At which pressure does NiRuGe2 (P2_1) reach a volume per atom of 12.82 Å³, within 0.04 Å³? We determine this by MACE-MPA-0 calculations with MACE. For this question, only the settings 0, 4, 8 and 12 GPa are open to us in the runs.

The starting point is 0 GPa, with a result of 13.68 Å³.

Known from physics: pressure lowers the volume per atom. With the current value too high, the search moves to 8 GPa and obtains 13.05 Å³.

From a linear estimate through the two most recent runs, the target should lie at about 10.9 GPa. The next run is at 12 GPa, the nearest available setting, and gives 12.82 Å³.

That is close enough to the target, and no further run is needed.

The table below lists every run described above, in the order in which it was made.

\begin{tabular}{lr}
\hline
pressure (GPa) & volume per atom (Å³) \\
\hline
0 & 13.68 \\
8 & 13.05 \\
12 & 12.82 \\
\hline
\end{tabular}